We ask what biaxial strain in the (001) plane brings the minimum direct gap of Li3AgH8N4 (I-4) to 2.075 eV, allowing a deviation of 0.005 eV. The answer is sought through calculations with PBEsol in ABINIT. The search is confined to the settings -3, -1.5, 0, +1.5 and +3 %, since these are the only ones at which a run can be made.

We begin at 0 %, where the calculation gives 2.085 eV. The value is above the target, and a single run leaves open which way to go. A further run is therefore made at +3 %, with the result 2.032 eV. The results at 0 % and +3 % enclose the target, and the run at +1.5 %, between these settings, gives 2.059 eV. The search therefore stops here. The target value 2.075 eV lies between the results for the adjacent settings 0 % and +1.5 %, but both miss it by more than the tolerance allows. The better of the two is 0 %, with 2.085 eV, while a straight line through both results meets the target at approximately +0.6 %.

A complete record of the runs, listed in the order of their execution, is given in the table below.

| strain (%) | minimum direct gap (eV) |
|---|---|
| 0 | 2.085 |
| 3 | 2.032 |
| 1.5 | 2.059 |